Adjusting share of Br replaced by I to reach a chosen volume per atom in CsPbBr3 (cubic perovskite)

Goal: a volume per atom of 43.67 Å³ (within 0.50 Å³) for CsPbBr3 (cubic perovskite), to be reached by adjusting the share of Br replaced by I. All runs used PBE in VASP. Runs were possible only at 0, 33.3, 66.7 and 100 %.

A first calculation at 100 % gave 52.62 Å³. The result of the first run, made at an end of the range of settings, was too high. That left only the settings on one side. 33.3 % was tried next and gave 46.43 Å³.

From a straight line through the last two points, the target lay at about 4 %. At 0 %, the nearest available setting, the result was 43.41 Å³. The search ended here, since the result was inside the tolerance. Total: three runs.

All runs described above are listed below in the order they were made.

```
share replaced (%)	volume per atom (Å³)
100	52.62
33.3	46.43
0	43.41
```